The question is at which share of Zn replaced by Cd the density of MgZn3O4 (Amm2) reaches 5.14 g/cm³, within 0.04 g/cm³. I answered it with MACE-MPA-0 calculations in MACE 0.3.16. We can run the calculations at 0, 33.3, 66.7 and 100 % and at no other setting.

The first run is at 33.3 % and gives 4.89 g/cm³. The value is below the target. With a single point the direction is unknown, so I tried 0 % next, which gives 4.57 g/cm³.

A linear estimate from the last two points puts the target near 59 %. The closest setting that can be run is 66.7 %, and it gives 5.15 g/cm³. That meets the target within the tolerance, and the search ends there.